Ge (P6_3/mmc): thickness of a hydrogen-capped film with (11-20) faces required for a given electron affinity

For Ge (P6_3/mmc), the electron affinity is to be brought to 3.295 eV, within 0.030 eV, by choice of thickness of a hydrogen-capped film with (11-20) faces. Each run is a calculation with LDA in VASP. Before these calculations, the structures were relaxed with PBEsol. Admissible settings: 4, 6, 8 and 10 Å. No intermediate values can be computed.

The search begins at 4 Å, where the value is 2.934 eV.

The first run used a setting at one end of the range, and its value was too low. Only settings on one side remain, so the next run uses 6 Å. It gives 3.275 eV. The deviation from the target 3.295 eV is within the tolerance. The search ends here.